We search for the strain along [001] under uniaxial stress that sets the mean nearest-neighbour distance of GaIn3P4 (Cm) to 2.4492 Å within 0.0005 Å. Each run uses PBEsol in VASP 6.6.1. Calculations are available only at -1, -0.5, 0, +0.5 and +1 %.

Our first run uses 0 % and returns 2.4518 Å.

The current result is too high. It is known that stretching a crystal usually moves its atoms apart. This points to -0.5 %, which yields 2.4493 Å. The target, 2.4492 Å, is thus met within the tolerance. In total the search took two runs.